### Searching over the biaxial strain in the (0001) plane for a wanted maximum zone-centre phonon frequency without LO shift of MgZn2O3 (P3m1)

At which biaxial strain in the (0001) plane does the maximum zone-centre phonon frequency without LO shift of MgZn2O3 (P3m1) reach 595.9 cm⁻¹? We allow a tolerance of 0.9 cm⁻¹ and find the answer with PET-MAD-S 1.6 calculations in UPET 0.3.1. Before we look for an answer, keep in mind that calculations can only be run at a fixed set of settings, namely -0.75, 0, +0.75 and +1.5 %.

We begin at 0 %. This first run gives 602.5 cm⁻¹.

The result is higher than we want, but one run cannot tell us the direction to take. We therefore make a second run at +0.75 %, which gives 596.2 cm⁻¹. With 596.2 cm⁻¹ at +0.75 %, we have met the target of 595.9 cm⁻¹. The search took two runs.